Setting the density of In4NiAg6Au (Cm) by means of biaxial strain in the (010) plane

This section looks for the biaxial strain in the (010) plane that gives In4NiAg6Au (Cm) a density of 10.51 g/cm³, within 0.02 g/cm³. All runs use PBEsol in VASP 6.6.1. Calculations are available only at -2, -1, 0, +1 and +2 %.

A first calculation at 0 % yields 10.66 g/cm³. A result that is too high calls for a change of setting. The change is chosen because stretching a crystal usually lowers its density. +1 % is taken next. It yields 10.57 g/cm³. The straight line through the last two points gives +1.7 %. The nearest possible setting is +2 %. There the value is 10.46 g/cm³. No setting meets the tolerance. The target of 10.51 g/cm³ falls between the results for +1 % and +2 %. These two settings are neighbours. +2 % comes closest, at 10.46 g/cm³. Linear interpolation puts the target at about +1.5 %.